### A search of films with (10-10) faces by maximum atomic spin moment

The question is which of 13 films with (10-10) faces has a maximum atomic spin moment of 0.887 μB, within 0.100 μB. I calculated the maximum atomic spin moment for one candidate at a time, with PBEsol in GPAW.

Each candidate's density of states near the Fermi level is known from earlier calculations, as follows:

| candidate | crystal structure | film | DOS within 0.2 eV of the Fermi level (states/eV per atom) |
|---|---|---|---|
| MnInCu4(10-10) | P6_3mc | 4.2 Å | 0.539 |
| Cr3NiSb4(10-10) | P-3m1 | 6.8 Å | 0.591 |
| NiPd(10-10) | R-3m | 6.1 Å | 1.595 |
| CoCu(10-10) | P-3m1 | 8.6 Å | 0.683 |
| MnFe2(10-10) | P-3m1 | 6.8 Å | 1.239 |
| CrTe(10-10) | NiAs type | 3.5 Å | 0.336 |
| MnSb(10-10) | – | 10 Å, Sb at the surface | 0.680 |
| MnBi(10-10) | NiAs type | 3.7 Å | 0.482 |
| CoAg(10-10) | R-3m | 5.4 Å | 1.170 |
| NbV3C2(10-10) | – | 10 Å, Nb at the surface | 0.745 |
| K2RhF6(10-10) | P-3m1 | 9.9 Å | 0.819 |
| FeSe(10-10) | – | 10 Å, Se at the surface | 1.108 |
| Co2Rh(10-10) | P-3m1 | 8.9 Å | 1.259 |

Among films with (10-10) faces, a higher density of states near the Fermi level mostly goes with a smaller maximum atomic spin moment. That is what earlier results show. It guided my choice here. I started with CrTe(10-10), which gives 3.397 μB. The value is too high. Next came FeSe(10-10), with a higher density of states near the Fermi level of 1.108 states/eV per atom. That gives 2.134 μB. That is too high. So the next candidate has a higher density of states near the Fermi level: NiPd(10-10), at 1.595 states/eV per atom. It gives 0.895 μB. This is the one. The search among the crystals stops here.